The question for Zn2CdO3 (Cm) is at which strain along [010] under uniaxial stress its volume per atom reaches 13.89 Å³, within 0.01 Å³. We answer it with PET-OMat-S calculations in UPET. Keep in mind that the calculations can only be done at -1, 0, +1 and +2 %.

First up is 0 %, giving 13.85 Å³. So far the result is too low. We know that stretching a crystal usually gives it more volume, so that points to +2 % as the next setting. It gives 13.93 Å³. A straight line through the last two runs reaches the target at about +1.0 %. The nearest available setting is +1 %, which gives 13.89 Å³. That result is within the tolerance, which wraps up the search after three runs.

For reference, here are all the runs described above, in the order they were made:

\begin{tabular}{lr}
\hline
strain (\%) & volume per atom (Å³) \\
\hline
0 & 13.85 \\
2 & 13.93 \\
1 & 13.89 \\
\hline
\end{tabular}